The task is to determine the strain along [001] under uniaxial stress that brings the maximum zone-centre phonon frequency without LO shift of GaInTl2Se4 (I-42m) to 235 cm⁻¹, allowing a deviation of 1 cm⁻¹. Each run is a PBE calculation in VASP 6.6.1. Consider only 0, +1.5, +3 and +4.5 %, since runs at any other setting are not possible here.

The run at 0 % returns 239 cm⁻¹.

The first value is too high, and it was obtained at an end of the range. Only one direction is left. Setting +1.5 % gives 235 cm⁻¹. This lies within the tolerance, and the search ends.